## The biaxial strain in the (0001) plane at which ScAlO3 (R3c) reaches the wanted band gap

To find the biaxial strain in the (0001) plane at which ScAlO3 (R3c) has a band gap of 4.64 eV (within 0.02 eV), I did a series of LDA runs with GPAW. The set-up only allows runs at -1.6, -0.8, 0, +0.8 and +1.6 %, so I can't check any intermediate values.

To begin with I did a run at 0 % and got 4.74 eV.

Since the result is above the target and one run says nothing about the direction, I ran a second calculation at +1.6 %, which came to 4.54 eV.

Going by a straight line through the two most recent runs, the target should lie near +0.80 %. I used the nearest available setting, +0.8 %, which gave 4.64 eV.

That falls within the tolerance, so no further runs were needed.